Using PBEsol in VASP, we look for the biaxial strain in the (0001) plane that brings the strain normal to the plane of Ga2O3 (R-3c) to -1.134 %, within 0.100 %. The set of allowed settings is limited to -1.6, -0.8, +0.8 and +1.6 %.

We start at +0.8 %. This gives -0.611 %. We know that a crystal that is stretched in a plane usually gets thinner across it. With the current value too high, this points to +1.6 % as the next setting, which gives -1.197 %. With this result close enough to -1.134 %, the search ends after two runs. For exactly -1.134 %, interpolation between the runs gives a setting of about +1.514 %.